Selecting a crystal from films with (10-10) faces by its electron affinity

This search looks among 12 films with (10-10) faces for one whose electron affinity is 4.080 eV within 0.100 eV, calculating candidates one by one with HSE06@PBE in GPAW 26.7.0. All structures had previously been relaxed with PBEsol, a different method from the one used for the properties. The band gap of each candidate is known from earlier calculations and is listed in the following table.

| candidate | crystal structure | film | band gap (eV) |
|---|---|---|---|
| GaInS3(10-10) | R32 | 3.7 Å | 2.963 |
| BaCl2(10-10) | – | 14 Å, Cl at the surface | 6.040 |
| CsRbCl2(10-10) | P-3m1 | 8.0 Å | 5.792 |
| ZnTe(10-10) | P6_3mc | 3.7 Å | 2.867 |
| SiO2(10-10) | – | 7 Å, O at the surface | 4.029 |
| Al6SbAs5(10-10) | P31m | 6.1 Å | 1.382 |
| ZnO(10-10) | wurtzite | 5.6 Å | 2.992 |
| BN(10-10) | wurtzite | 13.2 Å | 5.308 |
| Cd3Te2Se(10-10) | – | 12 Å, Se at the surface | 1.865 |
| MgTe(10-10) | P6_3mc | 3.9 Å | 3.643 |
| CdTe(10-10) | P3_121 | 5.2 Å | 1.326 |
| Ga3As2P(10-10) | – | 10 Å, P at the surface | 1.815 |

The choice of candidates was guided by earlier results for films with (10-10) faces, in which a larger band gap mostly came with a smaller electron affinity.

The first calculation, for BN(10-10), yields 1.995 eV. This is too low, so a crystal with a smaller band gap comes next: Cd3Te2Se(10-10), whose band gap is 1.865 eV. It gives 4.061 eV. The search ends with Cd3Te2Se(10-10), whose result of 4.061 eV meets the target of 4.080 eV, after two runs.